For GeBi4Te7 (P-3m1), we vary the pressure until the minimum direct gap matches 0.384 eV within 0.009 eV. All runs use rev-vdW-DF2 in Quantum ESPRESSO. The available settings are limited to 0, 1, 2, 3 and 4 GPa.

A first run at 1 GPa gives a value of 0.358 eV. Since one run alone does not reveal the direction and the value is too low, we try 0 GPa next and obtain 0.402 eV. The search ends without a match. The neighbouring settings 0 GPa and 1 GPa bracket the target of 0.384 eV, yet both results lie outside the tolerance. 0 GPa comes closest, at 0.402 eV, and a straight line between the two results crosses the target near 0.4 GPa.